We search 12 films that contain germanium for a surface energy of 1.7 J/m², allowing 0.1 J/m² either way. One candidate at a time, the surface energy is calculated with HSE06 in the unnamed plane-wave code.

Earlier calculations give us a starting point: the mean nearest-neighbour distance of each candidate, shown in the table below.

| candidate | crystal structure | film | mean nearest-neighbour distance (Å) |
|---|---|---|---|
| Zn2GeSnAs4(100) | I-4 | 14.4 Å | 2.456 |
| CuGe2As3(010) | Cc | 11.9 Å | 2.367 |
| Cu2GeSe2S(100) | Cmc2_1 | 11.5 Å | 2.294 |
| HfGeO4(101) | I4_1/a | 8.8 Å | 1.810 |
| Ag2GeTeS2(010) | Imm2 | 11.9 Å | 2.370 |
| GeN2(001) | Pa-3 | 4.7 Å | 1.605 |
| ZrGe2O6(10-11) | P-31m | 12.4 Å | 1.863 |
| Ga2GeTe(110) | I-42d | 8.4 Å | 2.514 |
| IrGeP(010) | Pmn2_1 | 10.8 Å | 2.319 |
| ZnGeO3(100) | Pnma | 5.1 Å | 1.846 |
| In2GeTe(110) | I-42d | 4.5 Å | 2.684 |
| SrGeF6(110) | Fm-3m | 11.9 Å | 1.866 |

Earlier results for films that contain germanium show that those with a larger mean nearest-neighbour distance mostly have a lower surface energy. We use this to guide the choice among the candidates.

1. First up is Ag2GeTeS2(010). Its surface energy is 0.2 J/m².
2. That is too low, so next we take a crystal with a smaller mean nearest-neighbour distance: GeN2(001), whose mean nearest-neighbour distance is 1.605 Å. It gives 1.7 J/m².

This is the crystal we were looking for.